The aim here is to find the biaxial strain in the (001) plane for which CaMgB8 (Pmn2_1) has a mean nearest-neighbour distance of 1.8660 Å, within 0.0006 Å, using PET-OMat-S calculations in UPET. Runs are limited to -1.5, -1, -0.5 and 0 %, and no intermediate settings are available.

The initial calculation at 0 % yields 1.8703 Å. So far the value is too high. It is known that stretching a crystal usually moves its atoms apart. The search therefore moves to -1 %, which gives 1.8618 Å. A straight line through the last two runs reaches the target at about -0.51 %. The nearest available setting is -0.5 %, which gives 1.8659 Å. With this, the target of 1.8660 Å is met within the tolerance, and the search stops here.